Finding the biaxial strain in the (001) plane that gives ZrTi5N6 (C2/m) a chosen strain normal to the plane

This example asks at which biaxial strain in the (001) plane the strain normal to the plane of ZrTi5N6 (C2/m) equals 1.286 %, to within 0.200 %. We answer it by calculations in SevenNet with SevenNet-l3i5. Calculations are available only at the following settings: -2, -1, +1 and +2 %.

At −1 %, the first calculation gives 0.899 %.

The value so far is too low. Since a crystal that is stretched in a plane usually gets thinner across it, the next setting should lie on the side this indicates, so we try −2 %. It gives 1.789 %. The target of 1.286 % lies between the results for −2 % and −1 %, which are neighbouring settings, but neither result is within the tolerance. The closer of the two is −1 %, at 0.899 %. A straight line between the two results reaches the target at about −1.4 %.